Goal: a density of states near the Fermi level of 0.308 states/eV per atom, within 0.020 states/eV per atom. Candidates: 10 crystals that contain silicon. Method: PBEsol in GPAW, one candidate per run. Here is the volume per atom for each candidate, taken from earlier calculations.

```
candidate,volume per atom (Å³)
TaNbSi (P3m1),17.22
ZrPdSi2 (Pmc2_1),16.02
TiTaNbSi3 (I4mm),16.45
NiSi2P3 (Imm2),17.07
LaCo2Si2 (I4/mmm),15.65
Ti2V2Si3Ge (Pmmm),13.80
GaNi6Si2 (P-62m),10.96
Si4GeSn3 (P2),25.29
Si3Sn (P3m1),23.28
HfMnSi2 (Pmn2_1),14.06
```

We use a trend from earlier results. In crystals that contain silicon, the density of states near the Fermi level is mostly lower when the volume per atom is larger.

The first candidate is Ti2V2Si3Ge. Its density of states near the Fermi level comes out at 0.651 states/eV per atom. Too high. We move to a larger volume per atom and pick TaNbSi, whose volume per atom is 17.22 Å³. This gives 0.489 states/eV per atom. The result is above the target. Next: a crystal with a larger volume per atom, namely Si3Sn (23.28 Å³). Result: 0.100 states/eV per atom. The search ends here without a match. The results so far and the search rule place the wanted volume per atom between 17.22 Å³ and 23.28 Å³. No untried candidate falls in that range. The closest result is that of TaNbSi, at 0.489 states/eV per atom.